Among 13 crystals that contain beryllium, a crystal is sought whose minimum optical phonon frequency lies within 6.00 cm⁻¹ of 164.33 cm⁻¹. The minimum optical phonon frequency is obtained candidate by candidate from PET-OMat-S calculations in UPET.

Earlier calculations give the following values of the bulk modulus for the candidates.

```
candidate,structure,bulk modulus (GPa)
BeHgS2,P3m1,62.8
BeAg2SnS4,I-4,60.0
Be2GaCo4Ge,R-3m,199.3
BeCd3O4,I-42m,113.0
Be3CdSeS3,R3m,70.5
Be3HgTe2S2,P3m1,59.3
BeCd2Se2S,Imm2,54.3
BeFeNiSi,F-43m,222.6
Be4CdSe3S2,I-4m2,72.4
YNbBe2Si2,P-3m1,128.1
BeAl2SiP4,I-42m,85.1
Zn3BeS4,P-43m,74.1
Be2Cd5S7,R3m,57.8
```

Among crystals that contain beryllium, earlier results indicate that a higher bulk modulus mostly goes with a higher minimum optical phonon frequency. The selection of candidates is guided accordingly. The search started from Zn3BeS4, for which the calculated minimum optical phonon frequency is 93.48 cm⁻¹. The result lies below the target. Accordingly, YNbBe2Si2 was selected, whose bulk modulus of 128.1 GPa is higher. Its calculation yielded 169.54 cm⁻¹. The calculation for YNbBe2Si2 gave 169.54 cm⁻¹, which meets the target. This completes the search after two runs.